The search looks for the pressure that brings the lattice parameter a of Li4Cd2GeSnS8 (Pm) to 6.38 Å within 0.01 Å, using PBEsol calculations in the unnamed plane-wave code. Calculations can be run at 0, 0.5, 1 and 2 GPa and at no other settings.

A first run at 0 GPa yields 6.43 Å. The value is too high, and pressure usually shortens the lattice parameters. The next setting is therefore 1 GPa, with a result of 6.38 Å. That is close enough to 6.38 Å, and no further runs are made.